Calculations with PBE+D3(BJ) in VASP are used to find, among 15 point defects in crystals that contain molybdenum, one with a change in volume per atom of -0.9 % within 0.2 %. Each calculation treats a single candidate.

The distance to the site's neighbours of each candidate is known from earlier calculations and is listed in the following table.

| candidate | crystal structure | defect | mean distance to neighbours (Å) |
|---|---|---|---|
| WMoS4 | P-6m2 | Nb-doped, +3% biaxial strain in the (0001) plane, cell of 24 atoms | 2.45 |
| Mo3SeS5 | Cm | 20% Cl | 2.54 |
| WMoTe2Se2 | P3m1 | As-doped, cell of 24 atoms | 2.58 |
| Nb2Mo2Se7S | P3m1 | 25% Sb | 2.71 |
| NbMoSe2S2 | P3m1 | I-doped, −0.8% biaxial strain in the (0001) plane, cell of 24 atoms | 2.73 |
| Mo4Se7S | P3m1 | 25% Nb | 2.57 |
| TiMoSe2S2 | P3m1 | Sb-doped, cell of 24 atoms | 2.65 |
| TiMoTe2Se2 | P-6m2 | Br-doped, −0.8% biaxial strain in the (0001) plane, cell of 24 atoms | 2.62 |
| TaW2MoS8 | P-6m2 | Te-doped, cell of 36 atoms | 2.78 |
| MoTeS | P3m1 | 8.33% I | 2.74 |
| ReMo3S8 | Pmm2 | 6.25% Cl | 2.50 |
| MoSe2 | P6_3/mmc | 25% P, −3% biaxial strain in the (0001) plane | 2.42 |
| Mo4TeSe3S4 | P3m1 | Ta-doped, cell of 36 atoms | 2.59 |
| Mo2TeSe2S | P3m1 | 12.5% As | 2.52 |
| WMoSe2S2 | R3m | Sb-doped, cell of 24 atoms | 2.72 |

For point defects in crystals that contain molybdenum, previous calculations indicate that the change in volume per atom is mostly larger where the distance to the site's neighbours is larger. The candidates are selected on this basis.

The first candidate is MoSe2 with 25% P, whose change in volume per atom comes out as -3.5 %. Too low a result calls for a larger distance to the site's neighbours. The candidate Ta-doped Mo4TeSe3S4, at 2.59 Å, gives 0.5 %. A linear estimate from the last two results puts the target near a distance to the site's neighbours of 2.53 Å. The closest remaining candidate is Mo2TeSe2S with 12.5% As, with 2.52 Å, which yields -1.0 %. The crystal sought has thereby been found, after three runs in total.